# Searching crystals of space group P6/mmm for a given volume per atom

The workflow calculates the volume per atom of 11 crystals of space group P6/mmm, one at a time. It stops when a result lies within 0.2 Å³ of 12.4 Å³. The calculations use PBEsol in VASP.

Each candidate's mean atomic mass is available before the search starts. The values are as follows.

| candidate | mean atomic mass (u) |
|---|---|
| InNi3Sn2 | 88.1 |
| Sc2Nb2Al3 | 51.0 |
| KYAu10 | 174.8 |
| GdPt5 | 188.8 |
| LaCu5 | 76.1 |
| PrNi2Si3 | 57.1 |
| MgGa6Ir6 | 122.8 |
| CrP2 | 38.0 |
| CuSn | 91.1 |
| GaSb | 95.7 |
| Ni3Sn2Sb | 89.2 |

For crystals of space group P6/mmm, earlier results show a trend. Where the mean atomic mass is higher, the volume per atom is mostly larger. The choice of candidates follows this trend.

The search begins with KYAu10, which gives a volume per atom of 20.2 Å³. Since the value is too high, the next crystal needs a lower mean atomic mass. Sc2Nb2Al3 has a mean atomic mass of 51.0 u. Its calculated value is 17.8 Å³. The value exceeds the target. A crystal with a lower mean atomic mass is chosen next: CrP2, at 38.0 u. It gives 12.5 Å³. This is the crystal the search was looking for. It was found after three runs.